Pressure needed for a chosen band gap in Ga2B3P2N3 (Cm)

Question: at which pressure does the band gap of Ga2B3P2N3 (Cm) reach 0.88 eV, within 0.01 eV? We answer this with PBEsol calculations in SIESTA. Structure relaxation was done separately, with PBE. The list of possible settings is fixed: 0, 5, 10 and 15 GPa. Runs at other settings are not possible.

The first run, at 5 GPa, gives 0.96 eV. This is too high. One run does not show which way to go, so we try 0 GPa next. It gives 1.02 eV. Drawing a straight line through the last two results gives about 11.7 GPa. The next run is at 10 GPa, the nearest option. The result is 0.90 eV. The direction was right, but the step was too small. The next run is at 15 GPa, and it gives 0.84 eV. No setting reaches the target of 0.88 eV. The results for 10 GPa and 15 GPa lie on either side of it. Neither is within the tolerance. The closest is 10 GPa, with 0.90 eV. A straight line between the two results reaches the target at about 11.7 GPa.